# Searching among crystals of space group Cmmm for a chosen formation energy

The question here is which of 11 crystals of space group Cmmm has a formation energy of −0.3291 eV/atom, to within 0.0600 eV/atom. I calculated the formation energy of the candidates one after another with PBE, using VASP. Earlier calculations provide the mean nearest-neighbour distance for each of the candidates. These values are collected in the table below.

| candidate | mean nearest-neighbour distance (Å) |
|---|---|
| SiGeO4 | 1.82 |
| TaSi | 2.60 |
| ZrTa | 2.95 |
| BaTaInSi2 | 2.76 |
| Nb4CN3 | 2.19 |
| TaV3C4 | 2.10 |
| CaAl8InCo2 | 2.54 |
| VBiN2F2 | 2.00 |
| Ta5MoC6 | 2.21 |
| Hf4TiCrN6 | 2.17 |
| RuPbO4 | 2.03 |

The choice of candidates was guided by earlier results for crystals of space group Cmmm, in which a larger mean nearest-neighbour distance was mostly accompanied by a higher formation energy.

My first calculation was for TaSi, giving −0.2291 eV/atom. The result lies above the target, which calls for a smaller mean nearest-neighbour distance. I took CaAl8InCo2, at 2.54 Å, and its calculation gave −0.2915 eV/atom. With this result inside the tolerance, I identified this crystal as the one sought.